**Transverse speed of sound of AlP (zinc blende) as a function of share of P replaced by N**

The aim is the share of P replaced by N at which AlP (zinc blende) has a transverse speed of sound of 6.110 km/s, within 0.080 km/s. Runs with PBEsol in Quantum ESPRESSO are used to find it. The available settings are limited to 0, 25, 50, 75 and 100 %.

The first run, at 75 %, gives 5.263 km/s. The first value falls short of the target. A run at 100 % is needed to show the direction and yields 6.061 km/s. This meets the target of 6.110 km/s within the tolerance, and the search stops after two runs.